### Which of the sheets that contain molybdenum has the wanted effective hole mass?

The task is to find which of 9 sheets that contain molybdenum has an effective hole mass of 0.81 mₑ, within 0.02 mₑ. For this, the effective hole mass of one candidate after another is calculated with PBE+D3(BJ), using the unnamed code.

The band gap of each candidate is known from earlier calculations and is listed in the following table.

| candidate | form | band gap (eV) |
|---|---|---|
| WMoSe3S | 4 layers | 0.51 |
| Mo3Se2S4 | single layer | 1.71 |
| MoS2 | single layer | 1.78 |
| MoSe2 | 5 layers | 0.82 |
| NbReMoS6 | 3 layers | 0.64 |
| WMoSe4 | single layer | 1.52 |
| Mo3TeSeS4 | 2 layers | 0.98 |
| WMoSe2S2 | 5 layers | 0.86 |
| W2MoSeS5 | single layer | 1.79 |

For sheets that contain molybdenum, the band gap and the effective hole mass have mostly moved in opposite directions in earlier results: a larger band gap went with a smaller effective hole mass. The next candidate is chosen on this basis.

To begin with, the effective hole mass of MoS2 is calculated. It is 0.58 mₑ.

The value is too low. The next candidate is therefore WMoSe4, whose band gap of 1.52 eV is smaller, and 0.55 mₑ is found for it.

The result for WMoSe4 has moved away from the target, against the rule of thumb. So band gap is not all that counts, and the search is continued. A smaller band gap should bring the value up, so WMoSe2S2 is chosen, with 0.86 eV. Its result is 0.79 mₑ.

This crystal is therefore the one that was looked for, and the search is complete.